**Tuning the band gap of SiO2 (P6_3/mmc) by shear strain between [1-100] and [11-20]**

The question addressed is which shear strain between [1-100] and [11-20] brings the band gap of SiO2 (P6_3/mmc) to 5.38 eV, within 0.01 eV. Answers are obtained from PBEsol calculations carried out in Quantum ESPRESSO. Within this study, a crystal can be evaluated at 0, +1.5, +3 and +4.5 % only.

The initial setting is 0 %. This gives 5.48 eV. The first run used the extreme setting, and the value it gave is too high. Only settings on one side of the range remain, so +1.5 % is tried next. It gives 5.46 eV. Although the change was in the right direction, the target was not reached. Continuing to +3 % yields 5.43 eV. A straight line through the last two results reaches the target at about +5.5 %. The nearest available setting, +4.5 %, gives 5.38 eV. This agrees with the target of 5.38 eV within the tolerance, and the search ends after four runs.